### Tuning the mean nearest-neighbour distance of Ir (fcc) by share of Ir replaced by Co

For Ir (fcc), we seek the share of Ir replaced by Co giving a mean nearest-neighbour distance of 2.7139 Å, with a tolerance of 0.0100 Å, from PBEsol calculations carried out in GPAW. Calculations are available only at 0, 25, 50, 75 and 100 %.

At 75 %, the first calculation yields 2.5170 Å. A single run leaves the direction open, and the value is below the target. We therefore calculate at 100 % as well and obtain 2.4588 Å. The last step moved in the wrong direction, so the next run is at 50 %, on the other side. It gives 2.5667 Å.

The last step moved in the right direction but not far enough, so the next run is at 25 %, further on. It gives 2.6496 Å. A straight line through the two most recent points meets the target near 6 %. The run at 0 %, the nearest possible setting, yields 2.7077 Å. The result meets the target of 2.7139 Å within the tolerance, ending the search after five runs.

All runs are collected in the table below, in the order of execution.

| share replaced (%) | mean nearest-neighbour distance (Å) |
|---|---|
| 75 | 2.5170 |
| 100 | 2.4588 |
| 50 | 2.5667 |
| 25 | 2.6496 |
| 0 | 2.7077 |